Which thickness of a film with (0001) faces brings the minimum direct gap of Ga2Se3 (P6_122) to 1.00 eV, within 0.03 eV, was established by successive PBEsol calculations with VASP. Calculations are available only at 6.4, 9.6, 12.8 and 16 Å, so the search is confined to these settings.

A first run at 16 Å produces 0.94 eV. With the first run placed at one end of the range of settings and its result too low, the remaining candidates all lay on one side, and the following run, at 9.6 Å, gave 1.17 eV.

Between 9.6 Å and 16 Å the value passes through the target, so 12.8 Å is chosen next. It gives 1.02 eV. That result falls within the tolerance, which brought the search to an end.

All runs mentioned in the preceding account are summarized below in their original order.

| thickness (Å) | minimum direct gap (eV) |
|---|---|
| 16 | 0.94 |
| 9.6 | 1.17 |
| 12.8 | 1.02 |